Using VASP 6.6.1 with HSE06, I went through 13 single layers that contain bromine one at a time to find one with an electron affinity of 4.49 eV, within 0.07 eV. The crystal structures were relaxed with PBEsol beforehand.

From earlier calculations, the band gap of each candidate is already known:

```
candidate,band gap (eV)
ZnCdBr4,4.7
GeBr2,3.2
CrGaBr6,3.4
CuSbBr4,1.9
Mg3Br5Cl,6.2
InSb2Se4Br,1.7
ScInSb4Se8Br2,1.8
Sn2BrN,0.8
ScSb2Se4Br,1.6
VBr3,2.3
NaSbBr4,2.7
Na2ReI4Br2,2.5
AuBr,1.4
```

Past results on single layers that contain bromine point one way. A larger band gap usually comes with a smaller electron affinity, and that helps decide what to try.

Starting with VBr3, the calculated electron affinity is 4.91 eV.

That's too high, so next is a crystal with a larger band gap: GeBr2, at 3.2 eV. It gives 3.78 eV.

Too low. Going to a smaller band gap, I picked Na2ReI4Br2 (2.5 eV), which gives 4.63 eV.

A linear estimate from the two most recent results suggests a band gap of approximately 2.6 eV. The nearest remaining candidate is NaSbBr4, with 2.7 eV, which yields 4.51 eV.

That matches the target of 4.49 eV, and the search is done after four runs.